Using r2SCAN in VASP, we searched for the biaxial strain in the (111) plane at which the strain normal to the plane of Nb3Pt (Pm-3n) equalled -1.765 % within 0.300 %. Only -3, -1.5, +1.5 and +3 % were open to calculation, so the answer had to be chosen from among these values.

The first run, at -3 %, gave 3.602 %. At this stage the value was too high. It is known that a crystal that is stretched in a plane usually gets thinner across it. The search therefore continued with -1.5 %, and the result was 1.737 %. According to a straight line through the two latest points, the target lay near +1.3 %. A run at +1.5 %, as close to this as possible, gave -1.599 %. The result was close enough to -1.765 %, within the tolerance, and the search stopped here.

All runs from this exercise are collected in the following table in the order in which they were made.

| strain (%) | normal strain (%) |
|---|---|
| -3 | 3.602 |
| -1.5 | 1.737 |
| 1.5 | -1.599 |